A survey of crystals that contain arsenic in pursuit of a target minimum direct gap

Which of 11 crystals that contain arsenic has a minimum direct gap of 1.590 eV, within 0.100 eV? The minimum direct gap is calculated with PBE in VASP, one candidate at a time.

For each candidate, the volume per atom is already known from previous calculations:

```
candidate            volume per atom (Å³)
Al4In4Sb3AsP4 (R3m)                 27.37
Al4GaAs5 (R3m)                      23.59
Al3Sb2As (I-4m2)                    27.92
Al4Sb2AsP (R3m)                     26.05
AsF3 (Fm-3m)                        10.05
Mg2AsBr (R3m)                       29.88
Ga8AsP7 (F-43m)                     21.18
NaAsSeS (R3m)                       22.07
AlAsO4 (P3_221)                     14.58
GaCuAsCl (Cc)                       24.29
Al4Sb3As (P-4m2)                    28.48
```

In crystals that contain arsenic, as earlier calculations show, a larger volume per atom mostly coincides with a smaller minimum direct gap. The search takes this tendency as its guide. The first candidate is Mg2AsBr, whose minimum direct gap comes out as 0.149 eV. The result falls short of the target, and the search turns to a smaller volume per atom. The choice is NaAsSeS, at 22.07 Å³, which yields 1.567 eV. This is the crystal the search was meant to find, and it took two runs to reach it.